The aim was to find the pressure at which the lattice parameter c of SiC (P6_3mc) reached 10.1089 Å, within 0.0100 Å. This was answered with PBE calculations in SIESTA 5.4.2. Runs were possible only at the following settings: 0, 5, 10 and 15 GPa.

The search began at 0 GPa, which gave 10.1783 Å. The value so far was too high. Since pressure usually shortens the lattice parameters, the next run used 5 GPa, which gave 10.1025 Å. The result fell within the tolerance, and no further runs were needed.